Screening crystals of space group R-3m for a chosen effective electron mass

Here is a search problem. Which of these 14 crystals of space group R-3m has an effective electron mass of 0.67 mₑ to within 0.03 mₑ? We answer it with Quantum ESPRESSO 7.5 at the LDA level, one candidate after another.

For each candidate, the band gap is known from earlier calculations and is shown in the table.

```
candidate	band gap (eV)
MgHgO2	1.8
LiSbTe2	0.6
ZrGe5N8	1.0
AgBiF4	2.1
HfGe5N8	1.1
RbLaO2	3.2
GaInN2	0.5
KYS2	2.0
Ba2CuBrO2	2.2
LiBiF4	4.2
Ca2PCl	1.1
AlAgO2	1.0
KLaO2	3.6
NaInSe2	0.9
```

To choose the next candidate, we use a trend from earlier results for crystals of space group R-3m: where the band gap is larger, the effective electron mass is mostly larger too.

As a first try we take HfGe5N8. The calculated effective electron mass is 0.21 mₑ.

Being below the target, the result points to a larger band gap. For RbLaO2 (band gap 3.2 eV), the calculation gave 0.65 mₑ.

So this crystal is the one we were looking for.